### Which crystal fits? A target elastic constant C11 among crystals of space group I-4m2

Which of 12 crystals of space group I-4m2 has an elastic constant C11 of 72.65 GPa, within 5.00 GPa? We calculate the elastic constant C11 for one candidate at a time. Each run uses PBEsol in VASP. The table below lists the volume per atom of each candidate from earlier calculations.

```
candidate    volume per atom (Å³)
Al4GaSb2As3                25.221
In2BSb3                    28.391
Si2Sn                      24.424
Zn2BeSe3                   20.507
Cd3Te2S                    30.828
In5As2P3                   26.501
GaIn2Bi3                   35.821
KMnAuS2                    21.583
Sc2GeTe4                   27.968
Al2GaAsN2                  14.126
ScTaO4                     13.117
AlCuAg2                    14.812
```

Earlier data on crystals of space group I-4m2 help here. In these, the elastic constant C11 is mostly lower where the volume per atom is larger. This tells us which candidate to try. Al4GaSb2As3 is calculated first. Its elastic constant C11 is 117.94 GPa. The last result is too high. We therefore try In2BSb3, whose volume per atom of 28.391 Å³ is larger. This gives 77.20 GPa. The result is close enough to the target. This crystal is the answer.